The question addressed here is which of 11 crystals that contain gallium reaches a shear modulus of 70.80 GPa, allowing a deviation of 2.00 GPa. Candidates were calculated singly with MACE-MPA-0 in MACE.

For each candidate, the formation energy has already been calculated. These values are collected below.

| candidate | structure | formation energy (eV/atom) |
|---|---|---|
| BaCaGa8 | Cmmm | -0.4097 |
| Mg2Al3GaO8 | C2/m | -2.8744 |
| GaPd2Sb | Pmn2_1 | -0.5209 |
| V12GaSi3 | Fm-3 | -0.3989 |
| Li3AlGa2O6 | P-31m | -2.2729 |
| HfGa4O8 | C2/m | -2.3950 |
| GaSb | wurtzite | -0.1662 |
| AlGaAg2Se4 | I-4 | -0.5522 |
| Al2Ga2Bi2S9 | Pbam | -0.6027 |
| Sc2Ga2SiO8 | C2/m | -2.8037 |
| GaIn3Sb4 | Pmm2 | -0.1257 |

The selection is guided by earlier results for crystals that contain gallium: in these, a higher formation energy mostly goes with a lower shear modulus.

1. A first calculation on HfGa4O8 yields 62.41 GPa.
2. As the result falls short of the target, the search moves to a lower formation energy. The next candidate, Sc2Ga2SiO8 (-2.8037 eV/atom), yields 71.57 GPa.

Since the value is within the tolerance, this crystal is identified as the one sought, and no further candidates need to be examined.